AlW2 (P4_2/mnm): finding the biaxial strain in the (110) plane that gives a chosen density

For AlW2 (P4_2/mnm), the density depends on the biaxial strain in the (110) plane. Runs with PET-OMat-S in UPET 0.3.1 are used to find where it equals 13.948 g/cm³, within 0.010 g/cm³. Only the settings -0.5, 0, +0.5 and +1 % can be computed.

A first calculation at 0 % gives 14.136 g/cm³. The value so far is too high. It is known that stretching a crystal usually lowers its density. The next setting is therefore +0.5 %, on the side this points to. It gives 14.042 g/cm³. By a linear estimate, the target lies at about +1.00 %. The closest setting we can use is +1 %, which gives 13.946 g/cm³. The tolerance is satisfied. The search therefore ends.